Calculations with PBE in VASP 6.6.1 were made to find at which biaxial strain in the (0001) plane the volume per atom of MnGeN2 (P3m1) would come to 10.98 Å³, with a tolerance of 0.04 Å³. Calculations could be performed at -2, -1, 0, +1 and +2 %, and at these settings alone.

A first run was made at +2 %. It gave 11.68 Å³. The current result was too high. As stretching a crystal usually gives it more volume, the setting was moved to 0 %, where the value came out at 11.30 Å³. By a linear estimate through the last two points, the target lay at about -1.7 %. At -2 %, the nearest setting that could be used, the result was 10.95 Å³. It fell within the tolerance, so the search stopped at this point.